This search looks for the biaxial strain in the (100) plane that gives AlGa3In2Sb6 (Pmm2) a volume per atom of 31.644 Å³, to within 0.090 Å³. Each run is a PBEsol calculation in VASP 6.6.1. Runs can be made at -2.4, -1.2, 0, +1.2 and +2.4 % only.

A first calculation at +1.2 % yields 31.140 Å³.

The result so far was too low. Since stretching a crystal usually gives it more volume, the next run used +2.4 %. It gave 31.675 Å³.

The result lies within the tolerance. No further runs were needed.